The question was which of 13 crystals of three elements had a minimum direct gap of 2.6 eV, within 0.1 eV. We calculated the minimum direct gap one candidate at a time, with PBEsol in VASP 6.6.1.

Here is the formation energy for each candidate, as known from earlier calculations.

| candidate | structure | formation energy (eV/atom) |
|---|---|---|
| Mg6Te5Se | Cmmm | -0.882 |
| SnPbTe2 | R-3m | -0.330 |
| CuAuI2 | R3m | -0.146 |
| Mg5Se4S | I-4m2 | -1.251 |
| CaCdO2 | P4/mmm | -2.093 |
| Al6AsP5 | C222 | -0.548 |
| GePN3 | Amm2 | -0.284 |
| LiCuBr2 | Pmn2_1 | -0.994 |
| NaNbO3 | P4mm | -2.593 |
| LuPdSb | half-Heusler | -1.077 |
| NaBiF6 | Fm-3m | -2.164 |
| Ga2SiS | I-42d | -0.265 |
| Mg3CdF8 | Cmmm | -3.193 |

Earlier work on crystals of three elements had shown that a higher formation energy mostly meant a smaller minimum direct gap, so we chose accordingly.

1. First up was CaCdO2. Its minimum direct gap was 1.1 eV.
2. The value was too low. Next came NaNbO3, a crystal with a lower formation energy (-2.593 eV/atom), and it gave 2.6 eV.

So this crystal was the one, and the search ended.